At which strain along [100] under uniaxial stress does the mean nearest-neighbour distance of ZrNbCN (P4/mmm) reach 2.2561 Å, within 0.0004 Å? We answer this with MACE-MPA-0 calculations in MACE. We can only run the calculations at -1.5, -1, -0.5 and 0 %.

The search opens with a run at −1.5 %, which gives 2.2533 Å. So far the result is too low. We know that stretching a crystal usually moves its atoms apart, so the next run uses −1 %. It gives 2.2560 Å. This is within the tolerance, so the search ends here.